For AlAs (zinc blende), we search for the share of As replaced by P that brings the lattice parameter a to 5.54 Å within 0.01 Å. Each run is a PBEsol calculation in VASP. For this question the available settings are 0, 16.7, 66.7, 83.3 and 100 %. Intermediate values cannot be run.

The first run, at 16.7 %, gives 5.64 Å. The value is above the target. With only one point we cannot tell the direction, so we try 0 % next and get 5.68 Å. From the last two runs, a linear estimate gives about 58 %. At 66.7 %, the nearest available setting, the result is 5.54 Å. This meets the target of 5.54 Å within the tolerance, so no further runs are needed.